The question is which of 11 crystals that contain tin has a bulk modulus of 63.3 GPa, within 0.6 GPa. The bulk modulus is calculated for one candidate at a time with GFN1-xTB in tblite 0.8.0. For each candidate, the volume per atom has already been calculated. The values are as follows.

```json
[
  {"candidate": "SiSn", "structure": "Pmma", "volume per atom (Å³)": 26.89},
  {"candidate": "SiSn", "structure": "C2/m", "volume per atom (Å³)": 27.40},
  {"candidate": "Ge4Sn3Pb", "structure": "Amm2", "volume per atom (Å³)": 29.11},
  {"candidate": "Si6GeSn5", "structure": "P31m", "volume per atom (Å³)": 26.31},
  {"candidate": "Si5Ge6Sn", "structure": "C2", "volume per atom (Å³)": 23.74},
  {"candidate": "Si3Ge2Sn", "structure": "Cm", "volume per atom (Å³)": 24.11},
  {"candidate": "Si5Ge3Sn2", "structure": "Cm", "volume per atom (Å³)": 24.20},
  {"candidate": "Si2Ge4SnPb", "structure": "I-4", "volume per atom (Å³)": 26.08},
  {"candidate": "SiSn", "structure": "wurtzite", "volume per atom (Å³)": 27.50},
  {"candidate": "Si4SnC5", "structure": "I-4m2", "volume per atom (Å³)": 11.66},
  {"candidate": "Si10GeSn5", "structure": "P2", "volume per atom (Å³)": 24.37}
]
```

In earlier results for crystals that contain tin, the volumes per atom and bulk moduli mostly move in opposite directions: a larger volume per atom goes with a lower bulk modulus. The search draws on this.

The search starts with SiSn (C2/m), for which the calculation gives 66.3 GPa. Because the result lies above the target, the choice falls on a crystal with a larger volume per atom, namely SiSn (wurtzite) (27.50 Å³). The calculated value is 63.5 GPa. With this result inside the tolerance, the search identifies this crystal as the one sought.